## Determination of the pressure at which KCl (rock salt) attains a specified minimum direct gap

The minimum direct gap of KCl (rock salt) is to be brought to 10.092 eV, within 0.020 eV, by adjusting the pressure. Each run is a GLLB-SC calculation in GPAW 26.7.0. Before these calculations, the structures were relaxed with r2SCAN. The settings open to calculation are restricted to 0, 1, 2, 3 and 4 GPa.

A first run at 0 GPa gives 9.898 eV.

The search began at the end of the range. That first value was too low. So the remaining settings all lie on one side. Next comes 2 GPa, which gives 10.092 eV.

This falls within the tolerance of the target, so the search ends.